The task is to find which of 9 films that contain arsenic has an electron affinity of 3.97 eV, within 0.03 eV. The electron affinity is calculated for one candidate at a time with PBE in GPAW. For each candidate, the band gap is already available from earlier calculations. The values are as follows.

```
candidate          crystal structure    film  band gap (eV)
AlInBAs3(11-20)                 P3m1   7.9 Å           0.82
GaCuAsBr(11-20)                  R3m   4.1 Å           1.78
Sb2As2Te3S3(010)                C2/m   4.0 Å           1.47
Ga2InAs3(11-20)                 P3m1   8.4 Å           0.99
AlIn2As3(100)                  I-4m2   4.3 Å           1.55
AlGa3SbAs3(11-20)               P3m1   6.2 Å           0.64
AlInSbAs(11-20)                  R3m   8.8 Å           0.94
Co2SbAsS2(001)                  P2_1  11.5 Å           0.24
BeGeAs2(11-20)                   R3m   3.9 Å           0.96
```

For films that contain arsenic, earlier results suggest that the electron affinity is mostly smaller when the band gap is larger. The choice of candidates follows this trend.

We start with Sb2As2Te3S3(010), which gives 3.84 eV. Too low, so we choose a smaller band gap. The next candidate is Ga2InAs3(11-20) (0.99 eV), which gives 3.97 eV. The result for Ga2InAs3(11-20), 3.97 eV, lies within the tolerance, so we stop here. It took two runs to reach 3.97 eV.